Here we search for the biaxial strain in the (11-20) plane that gives Li2ZnCdF6 (R3) a mean nearest-neighbour distance of 1.9677 Å, within 0.0005 Å, using PBEsol in Quantum ESPRESSO. The choice is limited to -1.5, -1, -0.5 and 0 %, the only settings at which runs can be made.

The search begins at 0 %, which gives 1.9712 Å. So far the result is too high. We know that stretching a crystal usually moves its atoms apart, so we move to -0.5 % and get 1.9676 Å. This meets the target within the tolerance, and the search ends.